**Looking for the right minimum direct gap among crystals of three elements**

Which of 11 crystals of three elements has a minimum direct gap of 4.082 eV, within 0.100 eV? To find out, we calculate the minimum direct gap with LDA in Quantum ESPRESSO, one candidate at a time.

We can start from earlier results, which give the following values of formation energy for the candidates.

```
candidate                  formation energy (eV/atom)
TaGaO4 (P1)                                     -2.66
K2SeO (P6_3mc)                                  -1.13
ScAlN2 (R3m)                                    -1.71
Na3LiS4 (P-3m1)                                 -0.94
Si5GeN8 (Pm)                                    -1.29
In2CdTe4 (I-4)                                  -0.31
GaInS2 (P-6m2)                                  -0.64
NbCoSi (half-Heusler)                           -0.72
Zn4CdSe5 (I-4m2)                                -0.62
CdPbSe2 (P-4m2)                                 -0.34
HfPbO3 (cubic perovskite)                       -2.85
```

Among crystals of three elements, a higher formation energy has mostly gone together with a smaller minimum direct gap in earlier results. That helps decide which candidate to try.

Our first calculation, for Zn4CdSe5, gives 0.943 eV. Since the value falls short, we look for a lower formation energy and choose TaGaO4, with -2.66 eV/atom. Its result is 4.015 eV. So this is the crystal we set out to find, and it took two runs to get there.